The task is to find the pressure at which the minimum direct gap of HCl (I4mm) reaches 6.01 eV, to within 0.01 eV. Calculations with r2SCAN in GPAW 26.7.0 are used to answer it. Relaxed structures from r2SCAN+D3(BJ) served as the starting point for these calculations. The settings that can be calculated are 0, 1, 2, 3 and 4 GPa. Values in between cannot be run.

The first run, at 0 GPa, gives 5.94 eV. Starting from an extreme setting produced a value that is too low, so every remaining candidate lies on the opposite side. Running 1 GPa next yields 5.96 eV. That was in the right direction but short of the target. Going further, to 3 GPa, gives 6.01 eV. This is within tolerance of the target, so the search ends after three runs.